# Finding the biaxial strain in the (0001) plane that gives LaGa2 (P6/mmm) a target density

The aim of this search is to find the biaxial strain in the (0001) plane at which the density of LaGa2 (P6/mmm) reaches 6.34 g/cm³, within 0.01 g/cm³. Each run is a PBE calculation in VASP. Calculations are possible at -0.5, 0, +0.5 and +1 %. Settings in between these values are not covered.

A first run is made at 0 %. It gives 6.39 g/cm³. The current result is too high. Since stretching a crystal usually lowers its density, the next setting is chosen on the side that corrects this, which is +0.5 %. It gives 6.34 g/cm³. That is close enough to the target of 6.34 g/cm³, and the search stops after two runs.